Among 12 crystals of space group P3m1, one with a density of 6.18 g/cm³ is wanted. Results within 0.10 g/cm³ count as a match. The density comes from r2SCAN+rVV10 calculations in the unnamed plane-wave code, done for one candidate after another.

The following table gives the mean atomic mass of each candidate, which is already known.

| candidate | mean atomic mass (u) |
|---|---|
| Sn2Te5SeC | 107.4 |
| TiSnTe4 | 112.8 |
| TaW3Te4Se4 | 129.9 |
| SnSbBr | 106.8 |
| SnAsBr | 91.2 |
| GaInP2 | 61.6 |
| GeBi3SbTe7 | 142.9 |
| SnBiBr | 135.9 |
| Al3NiAg | 49.5 |
| CdI2 | 122.1 |
| NbSi2C3 | 30.9 |
| ScAlBN3 | 20.8 |

Earlier results for crystals of space group P3m1 show a trend. Those with a higher mean atomic mass mostly have a higher density. We use this to guide the choice.

The first candidate is SnAsBr. Its density comes out as 5.32 g/cm³.

The last result is below the target. So I looked for a higher mean atomic mass. TiSnTe4 has a mean atomic mass of 112.8 u and gives 6.15 g/cm³.

The result lies within the tolerance. This crystal is the answer, found after two runs.